I want the strain along [100] under uniaxial stress that brings the density of WMo3Te8 (Imm2) to 8.21 g/cm³, within 0.01 g/cm³, and I find it through rev-vdW-DF2 calculations in VASP. Calculations can be run at -2.25, -1.5, -0.75 and 0 %, but not at values in between or beyond these.

The run at 0 % comes first and gives 8.14 g/cm³. At this point the result was too low. It is known that stretching a crystal usually lowers its density, so the next run used -0.75 % and gave 8.18 g/cm³. A linear estimate from the last two runs puts the target near -1.31 %, so I run at -1.5 %, the closest setting available. It gives 8.21 g/cm³. This result is close enough to the target of 8.21 g/cm³, and I end the search after three runs.

I collect all of the runs in the following table, in the order in which they were made.

| strain (%) | density (g/cm³) |
|---|---|
| 0 | 8.14 |
| -0.75 | 8.18 |
| -1.5 | 8.21 |